We search 10 crystals of space group P3m1 that contain sulfur for a volume per atom of 21.505 Å³, within 0.400 Å³, and calculate the volume per atom for one candidate at a time with TPSS in VASP 6.6.1. For every candidate, the mean atomic mass is already known. The table shows these values.

```
candidate  mean atomic mass (u)
Pb2SeS                   131.36
Hg2SeS                   128.05
Mg2SeS                    39.91
AlAgS2                    49.74
MgCd2Se2S                 73.19
Cd3TeSeS                  95.98
Cd2SeS                    83.96
Zn2CdS3                   56.56
Cd2HgSeS2                 94.75
Zn2HgSeS2                 79.07
```

Among crystals of space group P3m1 that contain sulfur, a higher mean atomic mass mostly goes with a larger volume per atom, according to earlier results. This guides which candidate I pick next.

The search opens with AlAgS2, which gives 18.458 Å³. The value falls short of the target. We therefore try MgCd2Se2S, which has a higher mean atomic mass of 73.19 u, and obtain 21.532 Å³. At 21.532 Å³, MgCd2Se2S matches the target of 21.505 Å³ within the tolerance. In all, we make two runs.